Setting the biaxial strain in the (010) plane to obtain a given in-plane stress for TiSi2 (Fddd)

Calculations with PBE in the unnamed code locate the biaxial strain in the (010) plane at which the in-plane stress of TiSi2 (Fddd) comes to 10.91 GPa, accepting a deviation of 1.00 GPa. We compute this quantity only at -3, -1.5, +1.5 and +3 %.

The first run, at −3 %, gives −15.36 GPa. The value so far is too low. Since more stretching needs more tensile stress, the next run uses −1.5 %, which gives −7.09 GPa. The straight line through the two most recent points crosses the target at roughly +1.8 %. Running at +1.5 %, as close as the settings allow, gives 5.99 GPa. A straight line through the last two runs reaches the target at about +2.6 %. The nearest available setting, +3 %, gives 11.02 GPa. This run satisfies the tolerance and completes the search.